The exercise asked at which pressure the lattice parameter a of LaCoO3 (cubic perovskite) reached 3.88 Å, within 0.01 Å. Calculations with MACE-MPA-0 in MACE were used to answer it. The available settings were 0, 2.5, 5, 7.5 and 10 GPa, and no calculations were made between or beyond them.

Starting at 2.5 GPa, we found 3.86 Å.
At this stage the value was too low. It is known that pressure usually shortens the lattice parameters. The search therefore continued with 0 GPa, and the result was 3.88 Å.
This fell within the tolerance, so the search was complete after two runs.